On the biaxial strain in its plane required for a chosen film height in MoO3 (single layer)

The task is to determine the biaxial strain in its plane that brings the film height of MoO3 (single layer) to 6.225 Å ± 0.010 Å, by calculations with PBEsol in Quantum ESPRESSO. Only the settings 0, +0.75, +1.5 and +3 % can be computed.

At 0 %, the starting point, the result is 6.276 Å. A value too high at the extreme setting leaves settings on one side only. Of these, +1.5 % comes next. Its result is 6.176 Å. By a linear estimate from the two most recent runs, the target lies at about +0.77 %. At +0.75 %, the nearest available setting, the result is 6.225 Å. The search ends here, after three runs. The result is within the tolerance.